Locating a crystal of specified Sommerfeld coefficient among crystals that contain titanium

The task is to find, among 13 crystals that contain titanium, one with a Sommerfeld coefficient of 0.56 mJ/(K²·mol of atoms) to within 0.09 mJ/(K²·mol of atoms). Candidates are calculated one by one with PBEsol+DMFT in w2dynamics. All structures used here had first been relaxed with r2SCAN. DMFT describes the paramagnet at 600 K.

The table below lists the maximum instantaneous d-shell moment for each candidate, taken from earlier calculations.

```json
[
  {"candidate": "TiCu2 (Cmcm)", "max. instantaneous moment of a d shell (μB)": 1.693},
  {"candidate": "Ti2AlW (P4/mmm)", "max. instantaneous moment of a d shell (μB)": 1.613},
  {"candidate": "ZrTi3N4 (I4/mmm)", "max. instantaneous moment of a d shell (μB)": 1.442},
  {"candidate": "TiNbC2 (R-3m)", "max. instantaneous moment of a d shell (μB)": 1.646},
  {"candidate": "Zr2HfTiN2 (Amm2)", "max. instantaneous moment of a d shell (μB)": 1.503},
  {"candidate": "Ti2CoNi2Si4 (P3m1)", "max. instantaneous moment of a d shell (μB)": 1.607},
  {"candidate": "Ti3CN2 (Immm)", "max. instantaneous moment of a d shell (μB)": 1.449},
  {"candidate": "TiAl (P4/mmm)", "max. instantaneous moment of a d shell (μB)": 1.660},
  {"candidate": "Ti2InW (P4/mmm)", "max. instantaneous moment of a d shell (μB)": 1.612},
  {"candidate": "TiCo3 (Cu3Au type)", "max. instantaneous moment of a d shell (μB)": 1.615},
  {"candidate": "TiTa2Si2 (P4/mbm)", "max. instantaneous moment of a d shell (μB)": 1.592},
  {"candidate": "Ti3Ga (Cu3Au type)", "max. instantaneous moment of a d shell (μB)": 1.672},
  {"candidate": "Ti5Se4 (I4/m)", "max. instantaneous moment of a d shell (μB)": 1.651}
]
```

The choice is guided by earlier results for crystals that contain titanium, in which a larger maximum instantaneous d-shell moment is mostly accompanied by a larger Sommerfeld coefficient.

The first candidate is Ti2CoNi2Si4, with a Sommerfeld coefficient of 0.78 mJ/(K²·mol of atoms). The result exceeds the target. The next candidate is therefore TiTa2Si2, whose maximum instantaneous d-shell moment is smaller at 1.592 μB, and it yields 0.60 mJ/(K²·mol of atoms). With the target of 0.56 mJ/(K²·mol of atoms) met within the tolerance, the search ends here, after two runs, with this crystal.